Here we search for the biaxial strain in the (0001) plane that brings the mean nearest-neighbour distance of ScNbC2 (R-3m) to 2.2459 Å, to within 0.0010 Å. Each trial is a calculation with PBEsol in VASP. Only -1, -0.5, 0, +0.5 and +1 % are available as settings for the runs, and any answer must be chosen from among them.

At -0.5 %, the starting point of the search, the result is 2.2312 Å. Because the current value is too low, we need to push it the other way. Here a basic physical fact helps: stretching a crystal usually moves its atoms apart. Following it, we choose 0 % and obtain 2.2361 Å. A linear estimate from the last two runs points to roughly +1.00 %. The nearest setting we can use is +1 %, which gives 2.2462 Å. This is close enough to 2.2459 Å to count as a match, so no further runs are needed. In total we made three runs.